For Ca3BN3 (P4/mmm), the thickness of a film with (110) faces is sought at which the mean nearest-neighbour distance equals 1.8806 Å within a tolerance of 0.0009 Å. The mean nearest-neighbour distance is calculated with PBE using VASP. Calculations are available only at 5.1, 7.6, 10.1 and 12.6 Å.

The first run, at 12.6 Å, gives 1.8980 Å. A value that is too high at the very edge of the range leaves only one direction open. Accordingly, 7.6 Å is tried next, with a result of 1.8924 Å. The result approached the target without reaching it, so the search continues in the same direction. At 5.1 Å the value is 1.8806 Å. The result meets the target of 1.8806 Å within the tolerance, so the search stops after three runs.

All runs are listed in the following table in the order of their execution.

| thickness (Å) | mean nearest-neighbour distance (Å) |
|---|---|
| 12.6 | 1.8980 |
| 7.6 | 1.8924 |
| 5.1 | 1.8806 |